Search over biaxial strain in the (10-10) plane for a target in-plane stress of AlN (wurtzite)

Target: an in-plane stress of −4.1 GPa (within 0.4 GPa) for AlN (wurtzite). The biaxial strain in the (10-10) plane is varied and each setting is calculated with PW91 in GPAW. Calculations are available only at -1, -0.5, +0.5 and +1 %.

A first calculation at +1 % yields 3.9 GPa. The current result is too high, and more stretching needs more tensile stress. The search therefore moves to −0.5 %. This gives −2.0 GPa. The last two results, joined by a straight line, point to about −1.03 %. At −1 %, the nearest setting, the result is −4.0 GPa. The result lies within the tolerance, and the search stops here.